### Finding the biaxial strain in the (0001) plane that gives Ge2Sb2Te5 (P-3m1) a chosen density

We want to find the biaxial strain in the (0001) plane at which Ge2Sb2Te5 (P-3m1) has a density of 5.89 g/cm³, within 0.01 g/cm³. To find it, we use calculations with rVV10, carried out in VASP. Calculations are available only at the following settings: -1.2, 0, +1.2 and +2.4 %.

The search begins at 0 %, where the result is 5.96 g/cm³. The value so far is too high. Since stretching a crystal usually lowers its density, the next setting should lie on the side this indicates, so we try +1.2 %. It gives 5.89 g/cm³. That is close enough to 5.89 g/cm³, and the search stops after two runs.